Which of 9 crystals of four elements has a mean nearest-neighbour distance of 2.521 Å, within 0.010 Å? This is found by calculations with PBEsol in GPAW 26.7.0, one candidate at a time.

For each candidate, the mean atomic mass is known in advance. The values are as follows.

```json
[
  {"candidate": "Ta2W2Si5Ge3", "structure": "Pm", "mean atomic mass (u)": 91},
  {"candidate": "Ag2PbAsI", "structure": "P3m1", "mean atomic mass (u)": 125},
  {"candidate": "Tl2BiAsCl8", "structure": "Immm", "mean atomic mass (u)": 81},
  {"candidate": "BaNb2SnO6", "structure": "P4/mmm", "mean atomic mass (u)": 54},
  {"candidate": "Li4NiPdAs4", "structure": "C2/m", "mean atomic mass (u)": 49},
  {"candidate": "Ti2Ta2Cu5Ag", "structure": "P4mm", "mean atomic mass (u)": 88},
  {"candidate": "Hf6VSiC4", "structure": "P-6m2", "mean atomic mass (u)": 100},
  {"candidate": "Zn6Te3Se2S", "structure": "P3m1", "mean atomic mass (u)": 80},
  {"candidate": "CoNiCuRu", "structure": "I-4m2", "mean atomic mass (u)": 71}
]
```

Earlier results for crystals of four elements show that those with a higher mean atomic mass mostly have a larger mean nearest-neighbour distance. This is used to guide the choice. For Ti2Ta2Cu5Ag, taken first, a mean nearest-neighbour distance of 2.616 Å is found. The result is too high. A lower mean atomic mass is therefore sought. CoNiCuRu is chosen (71 u), and it gives 2.517 Å. The target of 2.521 Å is met by this crystal. The search stops here.